## Mean nearest-neighbour distance of MoN (NiAs type) as a function of strain along [1-100] under uniaxial stress

Calculations with LDA in VASP locate the strain along [1-100] under uniaxial stress that brings the mean nearest-neighbour distance of MoN (NiAs type) to 2.1526 Å, within 0.0006 Å. Values exist only at -2, -1, 0, +1 and +2 %, with no intermediate settings.

Run one, at −1 %, gives 2.1455 Å. With the current value too low, the search moves to +1 %, because stretching a crystal usually moves its atoms apart. This setting gives 2.1511 Å. By a straight line through the two latest runs, the target lies at about +1.5 %, so +2 % is next, giving 2.1530 Å. As this lies within the tolerance, no further runs are needed. The search took three runs.